### Searching mercury-doped crystals for a chosen change in volume per atom

We ask which of 15 mercury-doped crystals has a change in volume per atom of 2.8 %, within 0.1 %. The change in volume per atom is calculated with PBEsol in the unnamed code, one candidate at a time. As a starting point, the following table gives the distance to the site's neighbours of each candidate, taken from earlier calculations.

```
candidate	crystal structure	defect	mean distance to neighbours (Å)
TiZnO3	R-3	Hg-doped, cell of 40 atoms	2.309
InP	wurtzite	Hg-doped, cell of 48 atoms	2.526
CdSe	rock salt	Hg-doped, cell of 32 atoms	2.851
InAs	rock salt	Hg-doped, cell of 32 atoms	2.842
Al2In5P7	R3m	Hg-doped, cell of 42 atoms	2.556
Ga4InAs5	R3m	Hg-doped, cell of 40 atoms	2.583
LuCu2O4	I4_1/a	Hg-doped, cell of 28 atoms	2.225
Sc6InCd	P-6m2	Hg-doped, cell of 48 atoms	3.128
LiGeBO4	I-4	Hg-doped, −1.2% biaxial strain in the (001) plane, cell of 56 atoms	2.283
Al3In2As5	Imm2	Hg-doped, cell of 30 atoms	2.598
AlCu	C2/m	Hg-doped, cell of 30 atoms	2.785
InCuO2	R-3m	Hg-doped, cell of 28 atoms	2.362
InAgSe2	I-42d	Hg-doped, cell of 40 atoms	2.642
AlGaO3	R-3	Hg-doped, cell of 40 atoms	2.226
NbAl3	I4/mmm	Hg-doped, cell of 36 atoms	2.851
```

Among mercury-doped crystals, a larger distance to the site's neighbours has mostly gone together with a smaller change in volume per atom in earlier results, and the search makes use of this.

1. A first calculation on Hg-doped InP yields -0.2 %.
2. This is too low, so a crystal with a smaller distance to the site's neighbours is chosen next: Hg-doped LuCu2O4, with a distance to the site's neighbours of 2.225 Å. It gives 3.4 %.
3. From a linear estimate based on the last two results, the target should lie at a distance to the site's neighbours near 2.275 Å. The nearest remaining candidate, Hg-doped LiGeBO4 at 2.283 Å, gives 2.4 %.
4. The last two results, joined by a straight line, point to a distance to the site's neighbours of about 2.260 Å. We take Hg-doped AlGaO3, whose distance to the site's neighbours of 2.226 Å is closest, and obtain 2.8 %.

The search thus ends with this crystal, which matches the target of 2.8 % within the tolerance. In total it took four runs.